# Target effective hole mass among crystals of space group Fm-3m

Task: find which of 14 crystals of space group Fm-3m has an effective hole mass of 0.460 mₑ, within 0.050 mₑ. The effective hole mass is calculated for one candidate at a time with PBEsol in VASP 6.6.1. From earlier calculations, the candidates have the following values of minimum direct gap:

| candidate | minimum direct gap (eV) |
|---|---|
| Sr2ZrPbO6 | 2.743 |
| Sr2HfTiO6 | 2.491 |
| ScNbPb2O6 | 2.517 |
| Rb2NaSbCl6 | 3.161 |
| Cs2AgBiCl6 | 2.666 |
| Na2LiAlH6 | 2.626 |
| K2TlBiCl6 | 1.709 |
| Sr2AlSbO6 | 2.179 |
| TaInSn2O6 | 1.863 |
| Cs2GePbI6 | 0.740 |
| ScTaSn2O6 | 1.775 |
| Ba2ScTaO6 | 3.018 |
| LaLuAl2O6 | 3.185 |
| Na3Sb | 0.492 |

In earlier results on crystals of space group Fm-3m, minimum direct gaps and effective hole masses mostly rise together, a larger minimum direct gap going with a larger effective hole mass. The search relies on this.

The search starts with ScTaSn2O6, whose effective hole mass comes out as 0.372 mₑ.

Too low. A candidate with a larger minimum direct gap is next, TaInSn2O6 (1.863 eV), which gives 0.430 mₑ.

This is the crystal being looked for. The search ends after two runs.